For WSi2 (I4/mmm), we look for the biaxial strain in the (110) plane that brings the maximum zone-centre phonon frequency without LO shift to 423.72 cm⁻¹, within 5.00 cm⁻¹. The runs are done with PET-MAD-S 1.6 in UPET. Runs can only be done at -3, -1.5, 0, +1.5 and +3 %. Nothing in between is available.

The first run, at 0 %, gives 448.62 cm⁻¹.

The value is above the target. To find the direction, a second run is made at -1.5 %, giving 473.46 cm⁻¹.

The linear estimate from the last two runs puts the target near +1.5 %. We run at +1.5 %, the closest setting, and obtain 426.80 cm⁻¹.

That is close enough to the target of 423.72 cm⁻¹, so the search stops here after three runs.